The target is a maximum gap near the Fermi level of 1.64 eV for SiC (P3m1), with a tolerance of 0.02 eV. The share of Si replaced by P is varied, and each setting is calculated with PBE in VASP 6.6.1. Only the values 0, 2.86, 5 and 20 % can be sampled in the calculations.

The search begins at 20 %, which gives 1.09 eV. Run one used the outermost setting, and the value came out too low. The remaining settings are all on one side. The search moved to 2.86 %. This run gave 1.68 eV. From a straight line through the last two points, the target lies at about 4.0 %. The run at 5 % gives 1.57 eV. No setting meets the target. The settings 2.86 % and 5 % are neighbours, and the target of 1.64 eV lies between their results. Neither result is within the tolerance. The closest is 2.86 %, with 1.68 eV. A straight line between the two results reaches the target at about 3.6 %.